For AlCu2Ag (R3m), we look for the pressure that gives a volume per atom of 13.224 Å³ (within 0.030 Å³). Calculations with PET-OMAD-S in UPET will tell us. Our choice is limited to 0, 1.5, 3, 4.5 and 6 GPa. Any other setting is outside what we can compute.

The first run is at 3 GPa. It gives 13.138 Å³. We are too low at the moment. Recall that pressure lowers the volume per atom. This points us to 0 GPa, which gives 13.434 Å³. A linear estimate from the last two runs puts the target near 2.1 GPa. We take the closest setting we have, 1.5 GPa. The result is 13.281 Å³. Neither 1.5 GPa nor 3 GPa works. They are neighbouring settings, and the target of 13.224 Å³ lies between their results, but outside the tolerance of each. The best we can offer is 1.5 GPa, with 13.281 Å³. A straight line between the two points crosses the target at about 2.1 GPa.